The transverse strain of Si4Ge3SnC2 (Cm) is to be brought to -0.169 %, within 0.030 %, by adjusting the strain along [001] under uniaxial stress. Each setting is calculated with PBEsol using VASP 6.6.1. Calculations are available only at the following settings: -2, -1, +1 and +2 %.

The search begins at -2 %, which gives 0.362 %. It is known that a crystal that is stretched in one direction usually shrinks across it. With the current value too high, the next run therefore uses -1 % and returns 0.176 %. Drawing a straight line through the last two results gives about +0.9 % for the target. The run is made at +1 %, the nearest available setting, and yields -0.166 %. The result agrees with the target of -0.169 % within the tolerance, so the search stops here.